Looking among crystals of four elements for one with a given band gap

Which of these 13 crystals of four elements has a band gap of 3.599 eV, give or take 0.100 eV? One candidate at a time, HSE06 calculations in VASP answer that.

Based on earlier calculations, the candidates have the following mean nearest-neighbour distance:

```
candidate    structure  mean nearest-neighbour distance (Å)
Cd4TeSeS2           Cm                                 2.61
BaSrSnO4        Cmc2_1                                 2.19
MgGeSbAs           P-4                                 2.57
Na2PC2N           Pmm2                                 1.79
MgZrInIr         F-43m                                 2.85
ZnSiSbAs            C2                                 2.46
Cu2HgSnTe4        Ama2                                 2.66
InTlAg2S4          I-4                                 2.51
GaInAg2O4         P2/c                                 2.05
CdSiSbAs    I2_12_12_1                                 2.51
Sr2RuBiO6        Fm-3m                                 2.17
HgPb5Se2S4       P-6m2                                 2.84
In4SeC2S           I-4                                 2.30
```

For crystals of four elements, earlier results suggest that a larger mean nearest-neighbour distance usually comes with a smaller band gap, so the choice follows that trend.

1. A first run on GaInAg2O4 yields 1.767 eV.
2. With the last result too low, Na2PC2N follows (mean nearest-neighbour distance 1.79 Å, which is smaller), and it gives 3.668 eV.

With that, the search is over, since this crystal meets the target within tolerance.